For GaS (R-3m), we search for the biaxial strain in the (10-10) plane that gives an effective hole mass of 0.484 mₑ within 0.005 mₑ. The calculations use r2SCAN+D3(BJ) in VASP 6.6.1. The available settings are -2, -1, 0, +1 and +2 %, and no others.

The search begins at 0 %, where the result is 0.459 mₑ. Since the result is too low and one run does not fix the direction, a second run follows at +1 %. It gives 0.484 mₑ. This lies within the tolerance of the target, so the search ends.